The task is to find, among 9 point defects in crystals that contain arsenic, one with a change in volume per atom of 0.9 % within 0.2 %. Each candidate is calculated in turn with PBEsol in GPAW. For each candidate, earlier calculations provide the distance to the site's neighbours:

```
candidate   crystal structure                                                                defect  mean distance to neighbours (Å)
AlIn3As2P2               Cmm2                                            Sn-doped, cell of 32 atoms                            2.688
Al2AsP                    R3m  Ge-doped, −1.2% biaxial strain in the (0001) plane, cell of 28 atoms                            2.436
Al3As2P                  P3m1                                                              16.7% Sn                            2.671
CaLi2ZrAs4               P4mm                                                              12.5% Mg                            2.689
Al3In2As5                Imm2                                                                10% Ge                            2.539
AlBAs2             I2_12_12_1                                            Te-doped, cell of 32 atoms                            2.327
ScAl2As3                P-6m2                                                                25% Pb                            3.146
Na3AsSe3                  R3c                                            Sn-doped, cell of 28 atoms                            2.616
Al5InAs6                   Cm                                            Si-doped, cell of 24 atoms                            2.426
```

Since earlier results for point defects in crystals that contain arsenic mostly pair a larger distance to the site's neighbours with a larger change in volume per atom, this trend directs the search. For Sn-doped Na3AsSe3, the first candidate, the calculation gives 0.1 %. The result lies below the target, so CaLi2ZrAs4 with 12.5% Mg, whose distance to the site's neighbours is larger at 2.689 Å, is tried. It gives 0.9 %. Here the crystal meets the target of 0.9 %, and no further candidates need checking.